To find a crystal with a band gap of 4.47 eV, within 0.20 eV, among 16 crystals of space group C222, the candidates are calculated successively with HSE06 in VASP 6.6.1. Prior to these calculations, all structures were relaxed with r2SCAN.

The mean atomic mass of each candidate, already known, is listed in the following table.

| candidate | mean atomic mass (u) |
|---|---|
| ZrHf2TiO8 | 52.01 |
| Ga4B2SbAsP4 | 51.76 |
| Zr3HfO8 | 48.35 |
| In3As2P | 87.55 |
| Sc4GeSnTe8 | 99.43 |
| Y2Sc5AlN8 | 33.85 |
| Ti2GeO6 | 29.37 |
| Ge2SnO6 | 40.00 |
| AlGa5Sb6 | 92.18 |
| Zr2HfSiO8 | 43.08 |
| Si2GeO6 | 24.98 |
| HfTi3O8 | 37.51 |
| HfW3O8 | 71.50 |
| Ti3VO8 | 26.88 |
| In4CuAgAs2Te4 | 107.58 |
| Zr3HfSe8 | 90.33 |

The choice is guided by a trend in earlier results for crystals of space group C222: those with a higher mean atomic mass mostly show a smaller band gap.

1. The search begins with Zr3HfSe8, whose band gap is calculated to be 0.59 eV.
2. To raise the result, the search moves to a lower mean atomic mass, selecting Zr2HfSiO8 (43.08 u). The value obtained is 5.02 eV.
3. A straight line through the last two results places the target at a mean atomic mass of about 48.95 u. Of the remaining candidates, Zr3HfO8 comes closest, with 48.35 u, and gives 5.66 eV.
4. Against the expected tendency, Zr3HfO8 lies further from the target than before. The mean atomic mass evidently does not determine the outcome on its own, and the search proceeds. Being too high, this value points to a crystal with a higher mean atomic mass. HfW3O8, with 71.50 u, is calculated next and gives 0.00 eV.
5. The last two results, joined by a straight line, point to a mean atomic mass of about 53.22 u. This is best matched among the remaining candidates by ZrHf2TiO8 (52.01 u), for which the value is 4.56 eV.

This crystal thus satisfies the criterion, and the search ends here.